Looking through crystals of two elements for the right maximum zone-centre phonon frequency without LO shift

Among 9 crystals of two elements, we are looking for a maximum zone-centre phonon frequency without LO shift of 109.02 cm⁻¹, within 10.00 cm⁻¹, calculating one candidate after another with LDA in VASP 6.6.1.

Here is the mean atomic mass of each candidate, which we already know:

```
candidate     structure  mean atomic mass (u)
TmMg          CsCl type                 96.62
NbAl3            I4/mmm                 43.46
FeS2               Pnnm                 39.99
CdSe        zinc blende                 95.69
WSi2             P6_422                 80.00
SrSe          rock salt                 83.30
ZnO         zinc blende                 40.69
Al2Au      antifluorite                 83.64
TmCd          CsCl type                140.67
```

Earlier results for crystals of two elements show that those with a higher mean atomic mass mostly have a lower maximum zone-centre phonon frequency without LO shift. We use this to guide the choice.

The first candidate is CdSe, and it gives 176.19 cm⁻¹. To bring the value down to the target, we chose a crystal with a higher mean atomic mass, namely TmMg at 96.62 u. The result is 210.70 cm⁻¹. The result for TmMg moved away from the target, against the rule of thumb, so the mean atomic mass is not all that matters. We carry on with the search. To bring the value down to the target, we chose a crystal with a higher mean atomic mass, namely TmCd at 140.67 u. The result is 114.26 cm⁻¹. With that, we have found the crystal we wanted, and no further candidates need checking.